Which biaxial strain in the (0001) plane brings the density of HfSiC2 (R3m) to a set value

For HfSiC2 (R3m), the density is to be brought to 7.091 g/cm³, within 0.020 g/cm³, by choosing the biaxial strain in the (0001) plane. Calculations with r2SCAN in GPAW at different settings settle the question. Calculations are available only at -2.4, -1.2, 0, +1.2 and +2.4 %, so the answer has to be chosen from among these settings.

A first calculation at 0 % yields 7.271 g/cm³.

As the value we have is too high, we use the fact that stretching a crystal usually lowers its density to decide where to go next. This points to +1.2 %, for which the calculation gives 7.144 g/cm³.

The value moved the right way but not far enough. A run further on, at +2.4 %, gives 7.022 g/cm³.

Although 7.091 g/cm³ falls between the results for the neighbouring settings +1.2 % and +2.4 %, neither of them comes within the tolerance, so the search ends without a match. Of the two, +1.2 % comes closest with 7.144 g/cm³, and interpolating linearly between them puts the target near +1.7 %.